The question was which biaxial strain in the (010) plane brings the electronic permittivity of Mg2ZnO3 (Immm) to 3.874, give or take 0.006. I answered it with PBE runs in VASP. Keep in mind that the settings are limited to -2, -1, 0, +1 and +2 %.

The first run, at -1 %, gave 3.782. That was below the target, and one run can't show the direction. A second run at -2 % gave 3.752. From the last two runs, a linear estimate gives roughly +2.1 %. So I ran +2 %, the nearest setting. That gave 3.874. This lies within the tolerance of the target. The search took three runs.